Among 11 crystals of space group Pm-3m, one with a longitudinal speed of sound of 5.13 km/s, within 0.30 km/s, is wanted. Calculations with PBEsol in VASP 6.6.1 treat one candidate at a time.

Earlier calculations give the volume per atom of every candidate. These values are collected in the following table.

| candidate | volume per atom (Å³) |
|---|---|
| Rb3AuO | 32.87 |
| Na3AuO | 18.82 |
| Ti3AlN4 | 9.14 |
| Y3AlC | 22.64 |
| Ca3BiN | 22.81 |
| La4BiSb3 | 33.95 |
| CuAg3Br4 | 21.86 |
| K3AuO | 28.20 |
| ZrV3C4 | 9.80 |
| Y3MgN | 22.41 |
| ZnCd3O4 | 12.36 |

Among crystals of space group Pm-3m, a larger volume per atom has in earlier results mostly gone together with a lower longitudinal speed of sound. The search draws on this tendency.

The first candidate is La4BiSb3. Its longitudinal speed of sound comes out as 3.72 km/s.

Since the value is too low, the next candidate should have a smaller volume per atom. For K3AuO (28.20 Å³), the result is 3.13 km/s.

The result for K3AuO moved away from the target, against the rule of thumb. The volume per atom is evidently not all that counts. The search continues. The next candidate, CuAg3Br4, has a smaller volume per atom of 21.86 Å³, since the last result was too low. It gives 3.24 km/s.

The next candidate, ZnCd3O4, has a smaller volume per atom of 12.36 Å³, since the last result was too low. It gives 5.32 km/s.

ZnCd3O4 meets the target of 5.13 km/s with 5.32 km/s, after four runs.